The question is which share of Se replaced by Te brings the mean nearest-neighbour distance of ZnSe (zinc blende) to 2.5468 Å, within 0.0100 Å. Runs with vdW-DF-cx in SIESTA are used to find it. The calculations are available only at the following settings: 0, 25, 50, 75 and 100 %.

The first run, at 100 %, gives 2.6674 Å.

The first run was made at an extreme setting. Its result was too high. This left only the settings on one side as candidates. The next choice was 75 %, which gave 2.5693 Å.

The target has not yet been reached in this direction. Continuing to 25 % gives 2.5105 Å.

Following a straight line through the two latest results, the target should lie near 56 %. The run is made at 50 % and yields 2.5417 Å.

This result lies within the tolerance, so the search ends here.

The table that follows records each run in the sequence in which it was performed.

| share replaced (%) | mean nearest-neighbour distance (Å) |
|---|---|
| 100 | 2.6674 |
| 75 | 2.5693 |
| 25 | 2.5105 |
| 50 | 2.5417 |